The 13 crystals of two elements are searched for a band gap of 1.99 eV, within 0.10 eV, by calculating one candidate at a time with PBEsol+D3 in GPAW. Before these calculations, each structure was relaxed with PBE. Already known for all candidates is the mean atomic mass:

| candidate | structure | mean atomic mass (u) |
|---|---|---|
| GeO2 | Pa-3 | 35 |
| AuI | wurtzite | 162 |
| BaS2 | Cmmm | 67 |
| InSb | Pmmn | 118 |
| InCd | Cmmm | 114 |
| AgI | wurtzite | 117 |
| GaP | zinc blende | 50 |
| LiO | P6_3/mmc | 11 |
| CaGa4 | C2/m | 64 |
| Cu3Sn | P6_3/mmc | 77 |
| MgO | P4_2/mnm | 20 |
| SiO2 | C222_1 | 20 |
| Ga2Te3 | Cc | 104 |

Earlier results for crystals of two elements show that a higher mean atomic mass mostly goes with a smaller band gap. This guides the choice among the candidates.

InCd comes first and gives 0.00 eV.

Too low, hence a lower mean atomic mass. CaGa4, at 64 u, gives 0.00 eV.

To bring the value up, LiO with a lower mean atomic mass (11 u) is calculated next: 1.98 eV.

This crystal meets the target 1.99 eV within the tolerance and ends the search after three runs.